Which of 10 crystals that contain thallium has a minimum direct gap of 1.6 eV, within 0.1 eV? To find out, I calculated the minimum direct gap of the candidates one at a time with PBE in CP2K 2026.2. Before these calculations, the structures were relaxed with PBEsol. The known values of mean atomic mass for the candidates are these:

| candidate | mean atomic mass (u) |
|---|---|
| CsTiTlF6 (P3m1) | 55.46 |
| TlAg2PS4 (I-42m) | 72.42 |
| CsTlP2S6 (Imm2) | 59.16 |
| Zr2TlSbO6 (Amm2) | 60.46 |
| RbTlPtI6 (F-43m) | 138.48 |
| CaScTlN2 (R3m) | 63.49 |
| Y2TlCuS4 (Cmcm) | 71.75 |
| LiInTl2Cl6 (P4/mmm) | 74.32 |
| InTlBrCl (P4mm) | 108.64 |
| TlSn2SbO6 (Amm2) | 65.96 |

Earlier results for crystals that contain thallium show that those with a higher mean atomic mass mostly have a smaller minimum direct gap. I used this to guide the choice of candidates. I began with TlAg2PS4, whose minimum direct gap came out as 1.8 eV. The result being too high, the next candidate was LiInTl2Cl6, which has a higher mean atomic mass (74.32 u). It gave 1.6 eV. The search can stop here, as this crystal matches the target value, 1.6 eV.